Selecting from crystals that contain hafnium by formation energy

Aim of this series: pick out, from 11 crystals that contain hafnium, a crystal with a formation energy of −0.787 eV/atom within 0.100 eV/atom, calculating one candidate at a time with PBE in GPAW 26.7.0. The table gives the known mean atomic mass of every candidate.

| candidate | mean atomic mass (u) |
|---|---|
| Sr2HfTiO6 (Amm2) | 49.76 |
| Hf3WSi4 (Pmm2) | 103.96 |
| HfVSiGe (Pmm2) | 82.54 |
| HfWC2 (P3m1) | 96.59 |
| HfTiSi2 (Pmc2_1) | 70.63 |
| HfTi2VO8 (Pm) | 37.76 |
| Sr4ZrHfTi2O12 (I4/mmm) | 45.40 |
| BaHfInSn2 (Cmmm) | 133.61 |
| ZrHf2O6 (Immm) | 60.47 |
| HfNbGe4 (F222) | 93.65 |
| HfTi2PbS6 (P4/mmm) | 67.38 |

The next candidate was chosen using earlier results for crystals that contain hafnium, in which a higher mean atomic mass mostly came with a higher formation energy.

First candidate: ZrHf2O6. Its formation energy came out as −3.386 eV/atom.

Since the value was too low, the next candidate needed a higher mean atomic mass. Hf3WSi4, at 103.96 u, was run and gave −0.282 eV/atom.

Fitting a straight line to the last two results pointed to a mean atomic mass of about 96.88 u. Next was HfWC2, with 96.59 u, the nearest available. Result: −0.012 eV/atom.

For HfWC2, the result moved away from the target, against the expected trend. The mean atomic mass alone did not settle it. The search was continued. Since the value was too high, the next candidate needed a lower mean atomic mass. HfVSiGe, at 82.54 u, was run and gave −0.249 eV/atom.

Since the value was too high, the next candidate needed a lower mean atomic mass. HfTiSi2, at 70.63 u, was run and gave −0.764 eV/atom.

The value fell within the tolerance, so the search ended with this crystal.